Search among crystals of three elements for a target band gap

The question was which of 14 crystals of three elements had a band gap of 1.100 eV, within 0.100 eV. It was answered by PBEsol calculations in CP2K, one candidate after another. The structures used here had first been relaxed with PBE.

Known values of mean atomic mass for the candidates are listed below.

```
candidate	mean atomic mass (u)
Zr3HfS8 (P-43m)	59.05
LaRu2Ge2 (I4/mmm)	97.26
LuScO3 (R-3c)	53.58
MgTi2O5 (Cmcm)	25.00
SiGe3O8 (C2)	31.16
CaCu2O2 (I4_1/amd)	39.83
TiWSe2 (P-3m1)	97.41
TiWO4 (Pc)	49.28
Sc2InN3 (Immm)	41.13
SrHg2Si2 (Imm2)	108.99
ZrTiN2 (P4/mmm)	41.78
TiGe3O8 (Pmmm)	32.81
Ba2HfO4 (I4/mmm)	73.88
Hf3CN2 (P-3m1)	95.92
```

Among crystals of three elements, a higher mean atomic mass mostly went with a smaller band gap in earlier results, and the search made use of this.

The first calculation, for TiWO4, gave a band gap of 0.000 eV. This was too low, so a crystal with a lower mean atomic mass came next: MgTi2O5, with a mean atomic mass of 25.00 u. It gave 2.794 eV. A straight line through the last two results put the target at a mean atomic mass of about 39.72 u. Of the crystals left, CaCu2O2 came nearest (39.83 u), and it gave 1.374 eV. A linear estimate from the last two results placed the target near a mean atomic mass of 42.69 u. The closest remaining candidate was ZrTiN2, at 41.78 u, which gave 0.000 eV. The value fell short of the target, so the search moved to a lower mean atomic mass, taking Sc2InN3 (41.13 u). It gave 1.070 eV. With this, the crystal matching 1.100 eV had been found, after five runs.